A survey of crystals that contain niobium for a chosen density

The question here is which of 12 crystals that contain niobium has a density of 7.31 g/cm³, within 0.30 g/cm³, with the density calculated for one candidate at a time at the PBEsol level in VASP 6.6.1.

The following table records the mean atomic mass, already known for every candidate.

```
candidate   structure  mean atomic mass (u)
TaNbV2O8        P-4m2                  42.0
TaNbP2          P-3m1                  84.0
NbGaO4         Pmc2_1                  37.8
TaNb2WC4         Pmm2                  74.8
NbCo2SbS2      Pmn2_1                  66.1
YNbSi2O8          I-4                  30.5
Ta2NbN3          P3m1                  82.8
TaNbRu9W         P3m1                 113.9
NbPtRu2       Heusler                 122.5
NbW2Mo3          C2/m                 124.7
Hf3Nb4C3N4         Cm                  71.4
Ta2NbPC2           Pm                  85.0
```

Since earlier results for crystals that contain niobium show that those with a higher mean atomic mass mostly have a higher density, the mean atomic mass of each candidate offered a guide to where its density would lie. Calculated first, TaNbV2O8 has a density of 5.80 g/cm³. Since the target is undershot, the next candidate is NbCo2SbS2, whose mean atomic mass is higher at 66.1 u, and it returns 6.91 g/cm³. The linear estimate points to a mean atomic mass of about 74.8 u, and among the crystals still available TaNb2WC4, at 74.8 u, lies closest. It gives 11.23 g/cm³. Drawing a straight line through the two most recent results places the target at a mean atomic mass of roughly 66.9 u, which leads to Hf3Nb4C3N4 (71.4 u) and a result of 10.63 g/cm³. Taken together, the results obtained so far and the rule that guided the search place the desired crystal at a mean atomic mass between 66.1 u and 71.4 u, yet none of the untried candidates falls within that window. The closest value came from NbCo2SbS2, at 6.91 g/cm³.